# Looking through crystals that contain aluminium for a given minimum direct gap

Among 11 crystals that contain aluminium, which one reaches a minimum direct gap of 4.7 eV within 0.2 eV? The minimum direct gap is calculated for a single candidate at a time, using rSCAN in GPAW 26.7.0. The geometries were not relaxed in this step, but earlier with PBE.

Each candidate comes with a known mean atomic mass, as listed below.

\begin{tabular}{lrr}
\hline
candidate & structure & mean atomic mass (u) \\
\hline
AlGaSbAs & Pmm2 & 73.3 \\
GaAlSb2 & R3m & 85.1 \\
Al4GaAs2P3 & Imm2 & 42.0 \\
Al2GaAs3 & P3m1 & 58.1 \\
Al2Ga2AsP3 & Fmm2 & 45.2 \\
GaAlSb2 & P-4m2 & 85.1 \\
LaLuAl2O6 & I-42m & 46.4 \\
LiAlAs2O7 & C2 & 26.9 \\
AlGa3Sb4 & P3m1 & 90.4 \\
Al2O3 & R3m & 20.4 \\
AlN & wurtzite & 20.5 \\
\hline
\end{tabular}

Previous results for crystals that contain aluminium point to a simple trend, in which those with a higher mean atomic mass mostly have a smaller minimum direct gap. The choice of candidates follows this trend.

1. Starting with GaAlSb2 (P-4m2), we get 0.7 eV.
2. Since this falls short, the next candidate should have a lower mean atomic mass. We take LiAlAs2O7, with 26.9 u, and get 3.8 eV.
3. Too low, so we move to a lower mean atomic mass and try Al2O3 (20.4 u). Its result is 4.8 eV.

With 4.8 eV, Al2O3 meets the target of 4.7 eV, and the search ends after three runs.